The question addressed here is what pressure gives ZnSe (rock salt) a mean nearest-neighbour distance of 2.6207 Å, within 0.0040 Å. It is answered by a sequence of r2SCAN calculations in the unnamed code. Calculations are available only at the following settings: 0, 2, 4 and 8 GPa.

Starting at 0 GPa, the value obtained is 2.6582 Å. So far the result is too high. It is known that pressure usually brings the atoms closer together. The search therefore moves to 4 GPa, which yields 2.6188 Å. This is close enough to the target of 2.6207 Å to satisfy the tolerance. The search therefore ends, having required two runs. An interpolation between the calculated points places the exact value of 2.6207 Å at roughly 3.81 GPa.